### Searching over the thickness of a film with (100) faces for a wanted density of states near the Fermi level in Zr2Au (I4/mmm)

The target for Zr2Au (I4/mmm) is a density of states near the Fermi level of 1.01 states/eV per atom, within 0.01 states/eV per atom. The setting to find is the thickness of a film with (100) faces, and PBE calculations in VASP 6.6.1 are used for it. The choice is limited to 5, 6.6, 8.3 and 9.9 Å. Settings in between can't be run.

The first run, at 8.3 Å, gives 1.04 states/eV per atom. The value is above the target. To see which way the setting acts, we try 5 Å and get 1.42 states/eV per atom. That step went the wrong way, so the next run is on the other side, at 9.9 Å. It gives 1.01 states/eV per atom. This meets the target, and we stop.